The task is to find, among 9 crystals that contain germanium, a crystal whose effective electron mass is 0.413 mₑ, allowing a deviation of 0.020 mₑ. We calculate the candidates one after another with LAK in VASP. The table below lists the minimum direct gap of each candidate, as known from earlier calculations.

```
candidate  structure  minimum direct gap (eV)
YTaGe2O8       I-4m2                    4.433
Cs3AuGe4        Pmmn                    1.240
MgGeN2          P3m1                    0.764
Zr2SiGeO8       Imm2                    3.124
Si3Ge5           R3m                    1.145
GeSnO4         F-43m                    2.938
SiGeSn2O8       Imm2                    2.708
GeSnO4       P-42_1m                    1.898
SiGeSn2O8       C2/m                    2.414
```

For crystals that contain germanium, earlier results suggest a simple rule: where the minimum direct gap is larger, the effective electron mass is mostly larger as well. We let this rule guide the search.

1. The first candidate is SiGeSn2O8 (C2/m), with a calculated effective electron mass of 0.265 mₑ.
2. Since the value is too low, the next candidate should have a larger minimum direct gap. We take SiGeSn2O8 (Imm2) (2.708 eV) and find 0.271 mₑ.
3. This is too low, so we next choose a crystal with a larger minimum direct gap: GeSnO4 (F-43m), whose minimum direct gap is 2.938 eV. It gives 0.331 mₑ.
4. From a straight line through the last two results we estimate a minimum direct gap of about 3.252 eV. The best match among the remaining crystals is Zr2SiGeO8 (3.124 eV), for which we find 0.570 mₑ.

At this point the search has no crystal to propose. With 0.413 mₑ as the goal, the results so far and the rule we followed indicate a minimum direct gap between 2.938 eV and 3.124 eV for the wanted crystal. None of the remaining candidates has a value in that range. For reference, the closest result was that of GeSnO4 (F-43m), at 0.331 mₑ.